Selecting one of the crystals that contain indium by its volume per atom

The aim of this search is a volume per atom of 10.37 Å³ within 0.50 Å³ among 13 crystals that contain indium. The volume per atom of each candidate was calculated individually with PBE in VASP 6.6.1.

I used the already known mean atomic masses of the candidates, collected in the following table.

| candidate | mean atomic mass (u) |
|---|---|
| InAg2Sn (P4/mmm) | 112.32 |
| AlIn5N6 (P3m1) | 57.09 |
| Y5InN6 (C2/m) | 53.62 |
| MgIn2O4 (spinel) | 45.42 |
| In2SbP (Pmn2_1) | 95.59 |
| YAl2InO6 (R32) | 35.37 |
| AlGaIn2As4 (Cm) | 78.25 |
| InH2Cl (P6/mmm) | 38.07 |
| InAlN2 (Pmc2_1) | 42.45 |
| NbInO4 (I-4m2) | 45.29 |
| Ho2Mn15In2 (R-3m) | 72.82 |
| InAgSeO (I2_12_12_1) | 79.42 |
| Mn3In10Cu (P6_3/mmc) | 98.33 |

In earlier results for crystals that contain indium, the ones whose mean atomic mass is higher mostly have a volume per atom that is larger. This trend, which I apply only within crystals that contain indium, guided the choice. Starting with NbInO4, I obtain 14.54 Å³. To bring the result down, I turned to YAl2InO6, which has a lower mean atomic mass of 35.37 u. Its result is 10.33 Å³. That is within the tolerance of the target, and I stopped the search at this crystal.